## Choosing among crystals of space group C2/m by band gap

In this exercise, the band gap of 9 crystals of space group C2/m is calculated one candidate at a time, using PBE+U in VASP, until one comes within 0.20 eV of 1.01 eV. The crystal structures had been relaxed with PBEsol before these calculations were carried out.

The mean atomic mass needs no calculation, as it is known for all candidates. It is shown in the table below.

| candidate | mean atomic mass (u) |
|---|---|
| BiFeO3 | 63 |
| Sc2Si2O7 | 23 |
| Y2Si2O7 | 31 |
| ScAl2Cu3O6 | 32 |
| ScGa2Cu3O6 | 39 |
| In3Ag5O4 | 79 |
| TaVSe5 | 90 |
| Lu2Si2O7 | 47 |
| Li4NbCu3O8 | 27 |

In earlier results for crystals of space group C2/m, crystals with a higher mean atomic mass have usually had a smaller band gap. The search makes use of this trend. For Lu2Si2O7, the first candidate, the calculated band gap is 4.89 eV. The value lies above the target, and the next choice is therefore TaVSe5, with a higher mean atomic mass of 90 u. Its result is 0.00 eV. A straight line through the last two results puts the target at a mean atomic mass of about 81 u. Of the remaining candidates, In3Ag5O4 comes nearest (79 u), and it gives 0.00 eV. The result is below the target, so we move to a crystal with a lower mean atomic mass. We choose BiFeO3 (63 u), which gives 0.63 eV. After four runs, the search stops without a match. Judging by the results so far and the rule that guided the search, the crystal we want should have a mean atomic mass between 47 u and 63 u, but none of the untried candidates falls in that range. The closest result was that of BiFeO3, at 0.63 eV.